Screening crystals of two elements for a target longitudinal speed of sound

The question is which of 11 crystals of two elements has a longitudinal speed of sound of 5.6 km/s, within 0.2 km/s. I calculate the longitudinal speed of sound with r2SCAN+rVV10 in VASP, one candidate at a time. Earlier calculations give the mean nearest-neighbour distance for each candidate, listed below.

| candidate | structure | mean nearest-neighbour distance (Å) |
|---|---|---|
| SnO2 | Pa-3 | 2.082 |
| HgSe | wurtzite | 2.667 |
| HgTe | zinc blende | 2.832 |
| GeC | zinc blende | 1.985 |
| HfRu | CsCl type | 2.787 |
| WS2 | Pa-3 | 2.416 |
| TiAs | rock salt | 2.583 |
| BP | wurtzite | 1.955 |
| InAs | wurtzite | 2.633 |
| SnC | zinc blende | 2.182 |
| Si3Ge | P-4m2 | 2.367 |

For crystals of two elements, earlier results show the longitudinal speed of sound mostly falling as the mean nearest-neighbour distance rises. I use this to pick the next candidate.

1. First comes HgSe. Its longitudinal speed of sound is 2.9 km/s.
2. That is too low, so I take a crystal with a smaller mean nearest-neighbour distance next: Si3Ge, whose mean nearest-neighbour distance is 2.367 Å. It gives 7.6 km/s.
3. A linear estimate places the target at a mean nearest-neighbour distance near 2.495 Å. Among the remaining crystals, WS2 with 2.416 Å is closest. It gives 5.5 km/s.

That does it: WS2 gives 5.5 km/s, within range of 5.6 km/s.